Search over pressure for a chosen lattice parameter a of Al2O3 (R-3c)

I want the pressure that brings the lattice parameter a of Al2O3 (R-3c) to 4.755 Å, within 0.002 Å, and I find it through PBEsol calculations in VASP 6.6.1. The available settings are 0, 1.5, 3, 4.5 and 6 GPa. I cannot run the calculation at any other value.

Starting at 0 GPa, I get 4.775 Å. The value so far is too high. Since pressure usually shortens the lattice parameters, I moved to 1.5 GPa, which gave 4.765 Å. The straight line through the last two results crosses the target at about 3.0 GPa. At the nearest setting, 3 GPa, I get 4.756 Å. That is within the tolerance, so the search stops here.